For AlN (wurtzite), the task is to tune the strain along [11-20] under uniaxial stress until the band gap is 5.969 eV to within 0.010 eV. The calculations were done with B3PW91 in PySCF. For the geometries, I used structures that had already been relaxed with PBEsol, a different method. Runs are limited to 0, +1, +2 and +3 %, and no other settings are available.

I started at 0 % and got 6.055 eV. Since the first run used an extreme setting and its value was too high, the search can only move one way from there. The next run, with +2 %, gave 5.894 eV. The linear estimate from the last two runs is about +1.1 %. I used the nearest available setting, +1 %, and got 5.975 eV. This one is inside the tolerance, which ends the search.

For reference, this table lists every run from above in the order they were done.

| strain (%) | band gap (eV) |
|---|---|
| 0 | 6.055 |
| 2 | 5.894 |
| 1 | 5.975 |